**Finding the strain along [0001] under uniaxial stress that gives LaScFeBiO6 (R3) a target volume per atom**

The question here is at which strain along [0001] under uniaxial stress the volume per atom of LaScFeBiO6 (R3) reaches 12.908 Å³, within 0.010 Å³, and we answer it with r2SCAN calculations in the unnamed code. Because runs can only be done at -1.5, -0.75, 0, +0.75 and +1.5 %, the question has to be settled at one of these settings.

A first run at 0 % comes out at 12.932 Å³. Our current value is too high. Physics points the way here: stretching a crystal usually gives it more volume. Following that, we moved to −1.5 % and obtained 12.811 Å³. Since the results at −1.5 % and 0 % bracket the target, we try −0.75 %, which lies between them, and get 12.871 Å³. We have to stop here without a match. The settings −0.75 % and 0 % sit next to each other, and their results bracket the target of 12.908 Å³, but both miss it by more than the tolerance allows. The better one is 0 %, at 12.932 Å³, and a straight line between them crosses the target near −0.30 %.